# Searching among films with (010) faces that contain antimony for a target surface energy

The aim is to find which of 11 films with (010) faces that contain antimony has a surface energy of 0.58 J/m², within 0.01 J/m². The surface energy is calculated for one candidate at a time with MACE-MPA-0+D3(BJ) in MACE. The table below lists the mean nearest-neighbour distance of every candidate, taken from earlier calculations.

```
candidate        crystal structure    film  mean nearest-neighbour distance (Å)
CdSbS2Br(010)                 C2/m   5.9 Å                                 2.57
Al4SbAs3(010)                   Cm   8.2 Å                                 2.46
BiSbO4(010)                   Cmmm   3.7 Å                                 2.09
Al4GaSb5(010)                 Imm2  10.9 Å                                 2.64
CdSb(010)                     Pbca   8.3 Å                                 2.80
Al3GaSbAs3(010)                 Cm   4.1 Å                                 2.46
GaIn2Sb2As(010)                 Cm   9.0 Å                                 2.59
Al3SbAsP(010)                   Cm   8.2 Å                                 2.40
Ga3SbAs2(010)                   Cc   3.6 Å                                 2.49
MgSiSb2(010)                Pna2_1   9.0 Å                                 2.62
LaSbO4(010)                   Pbcn   6.5 Å                                 2.01
```

For films with (010) faces that contain antimony, earlier results show that a larger mean nearest-neighbour distance mostly goes with a lower surface energy, and the choice of candidates followed this trend. The first candidate is GaIn2Sb2As(010), and its surface energy comes out as 0.60 J/m². The value lies above the target. The next candidate, MgSiSb2(010), has a larger mean nearest-neighbour distance of 2.62 Å and gives 0.58 J/m². The result matches the target of 0.58 J/m² within the tolerance, so this crystal is the one sought.